Using GPAW with PBEsol, a series of runs is made to locate the strain along [0001] under uniaxial stress at which the volume per atom of GaCuPCl (R3m) matches 20.370 Å³ to within 0.030 Å³. The available runs are restricted to 0, +1.5, +3 and +4.5 %.

At 0 %, the starting point, the result is 20.171 Å³.

It is known that stretching a crystal usually gives it more volume. With the present value too low, the search therefore moves to +1.5 %, which returns 20.350 Å³. That lies within tolerance of the target of 20.370 Å³, and the search stops after two runs.